This search goes through 13 films with (11-20) faces that contain sulfur, calculating the electron affinity of each in turn with PBEsol in GPAW 26.7.0, until one reaches 3.55 eV within 0.10 eV. The band gap of each candidate is known from earlier calculations, as listed below.

| candidate | crystal structure | film | band gap (eV) |
|---|---|---|---|
| Ge2TeS(11-20) | R3m | 8.0 Å | 0.7 |
| LiScS2(11-20) | P-6m2 | 17.4 Å | 1.1 |
| MgZn2CdS4(11-20) | P3m1 | 3.9 Å | 2.9 |
| Cd3TeSeS(11-20) | P3m1 | 6.5 Å | 1.5 |
| Zn3BeSeS3(11-20) | P3m1 | 7.5 Å | 2.7 |
| Zn4SeS3(11-20) | P3m1 | 5.7 Å | 2.5 |
| Cd2HgSeS2(11-20) | P3m1 | 8.4 Å | 1.2 |
| LiNbS3(11-20) | R-3 | 12.3 Å | 1.0 |
| Zn2Cd2SeS3(11-20) | – | 8 Å, Se at the surface | 2.1 |
| NaYSO(11-20) | P3m1 | 6.4 Å | 2.6 |
| ZnHgS2(11-20) | R3m | 7.9 Å | 1.4 |
| ZnS(11-20) | wurtzite | 9.5 Å | 2.6 |
| BaNa2S2(11-20) | P-3m1 | 11.4 Å | 2.3 |

Earlier results for films with (11-20) faces that contain sulfur show that those with a larger band gap mostly have a smaller electron affinity. This guides the choice.

A first calculation, for Ge2TeS(11-20), returns 4.10 eV.

That is too high, so a crystal with a larger band gap is next: Cd2HgSeS2(11-20), whose band gap is 1.2 eV. It gives 4.55 eV.

Against expectation, Cd2HgSeS2(11-20) lands further from the target. Clearly band gap alone does not decide, and the search continues. With the value too high, Zn2Cd2SeS3(11-20) is tried next for its larger band gap of 2.1 eV. Result: 3.94 eV.

Drawing a straight line through the last two points suggests a band gap of roughly 2.7 eV, so Zn3BeSeS3(11-20) (2.7 eV) is next. It gives 3.30 eV.

Linear estimate: a band gap near 2.5 eV. The closest remaining candidate is Zn4SeS3(11-20) at 2.5 eV, which yields 3.53 eV.

With a result matching 3.55 eV, this crystal is the one looked for. It took five runs.